The aim is to find the biaxial strain in its plane at which VRe2Se2S4 (single layer) has a film height of 3.198 Å to within 0.005 Å. Each run is a rev-vdW-DF2 calculation in CP2K. Runs are restricted to 0, +1, +2 and +4 %, with no intermediate settings possible.

The first run, at 0 %, gives 3.250 Å.
Since the first run, at the extreme setting, came out too high, the search can only move in one direction. +1 % comes next and gives 3.224 Å.
By a linear estimate, the target lies at about +2.0 %. The next run uses +2 %, the nearest available, and gives 3.199 Å.
This is within the tolerance, so the search ends after three runs.

The table gives every run in the order of execution.

\begin{tabular}{lr}
\hline
strain (\%) & height (Å) \\
\hline
0 & 3.250 \\
1 & 3.224 \\
2 & 3.199 \\
\hline
\end{tabular}